We looked for a crystal among 11 films that contain tin whose surface energy is 0.376 J/m², with a tolerance of 0.040 J/m². Each candidate was calculated in turn with MACE-MPA-0 in MACE 0.3.16.

Here are the mean nearest-neighbour distances of all the candidates, as found in earlier calculations.

| candidate | crystal structure | film | mean nearest-neighbour distance (Å) |
|---|---|---|---|
| CsKSnCl6(110) | F-43m | 14.9 Å | 2.7036 |
| Mg3SnPb2Se6(010) | C2/m | 12.4 Å | 2.7230 |
| GeSn(100) | C2/m | 5.4 Å | 2.6860 |
| NiCuAgSn(110) | F-43m | 8.9 Å | 2.6461 |
| SnTe(110) | rock salt | 9.1 Å | 3.0015 |
| Sr2SnO4(110) | Cmce | 7.8 Å | 2.1343 |
| CdCu2Sn(11-20) | P-6m2 | 4.2 Å | 2.5955 |
| Sn5Sb(010) | Cm | 9.1 Å | 3.0126 |
| LaAu2Sn(110) | Heusler | 7.7 Å | 3.0901 |
| SnPb3O6(11-20) | R-3 | 11.9 Å | 2.1304 |
| Ni3Sn(100) | Pmmn | 4.3 Å | 2.5284 |

Among films that contain tin, earlier results show that a lower surface energy is mostly found where the mean nearest-neighbour distance is larger. This guided our choice.

First we calculated CdCu2Sn(11-20): 0.677 J/m².

This is too high, so next we tried a crystal with a larger mean nearest-neighbour distance: Mg3SnPb2Se6(010), whose mean nearest-neighbour distance is 2.7230 Å. It gives 0.290 J/m².

The linear estimate from the last two results is a mean nearest-neighbour distance of about 2.6947 Å. We chose GeSn(100), the nearest of those left at 2.6860 Å, and got 0.370 J/m².

That is close enough, so this is the one.